Here we search for an elastic constant C44 of 66 GPa, within 3 GPa, among 9 crystals with the cubic perovskite structure. Candidates are calculated one at a time with SevenNet-l3i5 in SevenNet. We start from the formation energy of each candidate, which earlier calculations provide. The values are collected below.

```
candidate  formation energy (eV/atom)
SrRuS3                          -0.55
GeSnO3                          -0.92
RbPbI3                          -1.06
MgAgF3                          -2.54
KHgCl3                          -1.14
RbPbBr3                         -1.34
BaTiO3                          -3.08
LaAuO3                          -1.39
PbTiO3                          -2.29
```

Earlier results tell us something useful here: among crystals with the cubic perovskite structure, the elastic constant C44 is mostly lower when the formation energy is higher. The choice of candidates follows this trend.

We start with BaTiO3. Its elastic constant C44 is 111 GPa. That is too high, so the next candidate should have a higher formation energy: PbTiO3, with -2.29 eV/atom. It gives 88 GPa. A straight line through the last two results puts the target at a formation energy of about -1.53 eV/atom. Of the remaining candidates, LaAuO3 (-1.39 eV/atom) comes nearest, and it gives 18 GPa. The search ends here without a hit. The rule that guided it, combined with what we computed, points to a formation energy somewhere from -2.29 eV/atom to -1.39 eV/atom. There is no untried candidate in that interval, so we stop. For the record, the closest result was the one for PbTiO3, at 88 GPa.